## Finding the biaxial strain in the (100) plane that gives Ni2Ge (Pnma) a chosen mean nearest-neighbour distance

This section searches for the biaxial strain in the (100) plane that gives Ni2Ge (Pnma) a mean nearest-neighbour distance of 2.370 Å, within 0.003 Å, using PBE in VASP. Runs are limited to -3, -2, -1 and 0 %, and no other setting can be chosen.

At 0 %, the first calculation gives 2.392 Å. So far the result is too high, and stretching a crystal usually moves its atoms apart. The search therefore moves to -2 %, on the side that corrects this, and obtains 2.364 Å. Since the results at -2 % and 0 % bracket the target, we try -1 %, which lies between them, and get 2.380 Å. No available setting meets the tolerance. The neighbouring settings -2 % and -1 % bracket the target of 2.370 Å, yet both miss it. Of these, -2 % comes closest with 2.364 Å. Interpolating linearly between their results puts the target at about -1.6 %.